### Search over share of I replaced by Br for a chosen volume per atom of Zn2PI (P3m1)

This section looks for the share of I replaced by Br that gives Zn2PI (P3m1) a volume per atom of 24.033 Å³, within 0.090 Å³. All runs use PBEsol in VASP 6.6.1. Calculations are available only at 0, 33.3, 66.7 and 100 %.

A first calculation at 0 % yields 25.132 Å³. A value that is too high came from the first run. That run used a setting at the end of the range. The remaining candidates all lie on one side. 33.3 % comes next. The result is 24.627 Å³.

A linear estimate from the last two runs puts the target near 72 %. The closest setting that can be used is 66.7 %. The run there gives 24.029 Å³. The tolerance is met. The search took three runs in total.